## Longitudinal speed of sound across crystals that contain platinum and choice of a crystal with the wanted value

Which of 17 crystals that contain platinum has a longitudinal speed of sound of 4.658 km/s, within 0.060 km/s? To answer this, the longitudinal speed of sound was calculated for one candidate at a time with SevenNet-l3i5 in SevenNet 0.13.0. Already available for all candidates is the mean atomic mass, as listed here.

| candidate | structure | mean atomic mass (u) |
|---|---|---|
| CuPtIrRu | P4mm | 137.98 |
| NiPdPt2Si4 | Pm | 83.45 |
| YGaPt2 | P6_3/mmc | 137.20 |
| Hf2CuPt | P4/mmm | 153.90 |
| Fe3CoNi5Pt3 | Pmm2 | 92.10 |
| MgHf4Pt | C2/m | 155.56 |
| Ti2Al9NiPt3 | R3 | 65.50 |
| MnPtSb | half-Heusler | 123.93 |
| Fe3Ni7PdPt | Pmmm | 73.32 |
| Co2NiPt | Amm2 | 92.91 |
| MnPt | P4/mmm | 125.01 |
| CoPt3Ge4 | Pm | 116.84 |
| Pd2Pt2SiGe | Pmmm | 117.29 |
| Pd2Pt2GeSn | Pmmm | 132.39 |
| LaNiPt4 | Cmmm | 162.99 |
| CoNi2Pt | Pmmm | 92.85 |
| PtRhIr2 | I4/mmm | 170.61 |

Among crystals that contain platinum, a higher mean atomic mass has mostly gone with a lower longitudinal speed of sound in earlier results, and the choice of candidates follows this trend.

For YGaPt2, the first candidate, the result is 3.659 km/s.

Since the value falls short, a candidate with a lower mean atomic mass comes next. That is NiPdPt2Si4 (83.45 u), which gives 4.685 km/s.

This matches 4.658 km/s within the tolerance, and the search ends with this crystal.